For Mg2Cd3Ag3 (P-6m2), we ask which strain along [1-100] under uniaxial stress gives a density of 8.022 g/cm³, with a tolerance of 0.005 g/cm³, and answer it with PET-OMAD-S runs in UPET 0.3.1. Runs can be performed at -1.6, -0.8, 0, +0.8 and +1.6 %, but not at any intermediate setting.

Starting at -0.8 %, we obtain 8.050 g/cm³. The result so far is too high. Since stretching a crystal usually lowers its density, we move to 0 %, which gives 8.023 g/cm³. This matches the target of 8.022 g/cm³ within the tolerance, so the search ends.